Matching a wanted net spin moment per atom within crystals of two elements

The question here is which of 12 crystals of two elements has a net spin moment per atom of 1.3 μB, within 0.1 μB. We calculate the net spin moment per atom for one candidate at a time, using mBEEF in VASP. Before these calculations, the structures were relaxed with a different method, PBEsol. Earlier calculations provide the density of states near the Fermi level of every candidate, as summarized in the following table.

```
candidate	structure	DOS within 0.2 eV of the Fermi level (states/eV per atom)
Al2Fe5	R-3m	0.7
MnAl	P4/mmm	0.5
CoNi	P4/mmm	0.6
Nb2Co7	C2/m	1.0
MnPd5	Cmmm	0.7
MnPt7	Cmmm	1.0
FeNi	P4/mmm	0.6
YCo2	cubic Laves	0.7
Fe3Sn	P6_3/mmc	0.5
Co3Mo	P6_3/mmc	0.7
Al2Ru5	R-3m	0.7
MnPt5	Cmmm	0.8
```

In crystals of two elements, as earlier results show, the net spin moment per atom mostly decreases as the density of states near the Fermi level becomes higher. This served as our guide in the search.

First we calculate Al2Ru5 and obtain 0.3 μB. Since the value is too low, the next choice is MnAl, with a lower density of states near the Fermi level of 0.5 states/eV per atom. Its result is 1.3 μB. This is within the tolerance of the target value, so this crystal is the one we wanted and no further candidates need to be checked.